# Crystals that contain tantalum: selection by band gap

Which of 8 crystals that contain tantalum has a band gap of 2.104 eV, within 0.090 eV? Candidates are run in turn with PBE in ABINIT. All structures were first relaxed with PBEsol and then used as input. Candidates and their known mean atomic masses:

```json
[
  {"candidate": "Ta2InSnS4", "structure": "P-6m2", "mean atomic mass (u)": 90.46},
  {"candidate": "LiTa2AgO6", "structure": "R32", "mean atomic mass (u)": 57.27},
  {"candidate": "TaSbO5", "structure": "I4mm", "mean atomic mass (u)": 54.67},
  {"candidate": "TaNb3", "structure": "P4/mmm", "mean atomic mass (u)": 114.92},
  {"candidate": "TaGe", "structure": "zinc blende", "mean atomic mass (u)": 126.79},
  {"candidate": "YTaO4", "structure": "P-4m2", "mean atomic mass (u)": 55.64},
  {"candidate": "TaAlPb2O6", "structure": "P4/mmm", "mean atomic mass (u)": 71.83},
  {"candidate": "KNaTa2O6", "structure": "P4/mmm", "mean atomic mass (u)": 52.00}
]
```

In earlier results for crystals that contain tantalum, mean atomic masses and band gaps mostly moved in opposite directions: a higher mean atomic mass, a smaller band gap. This trend guides the selection here.

The first candidate is TaGe. Its band gap comes out as 0.000 eV. Too low. Moving to a lower mean atomic mass, LiTa2AgO6 (57.27 u) is calculated and yields 2.062 eV. This is the crystal that was looked for, and the search ends.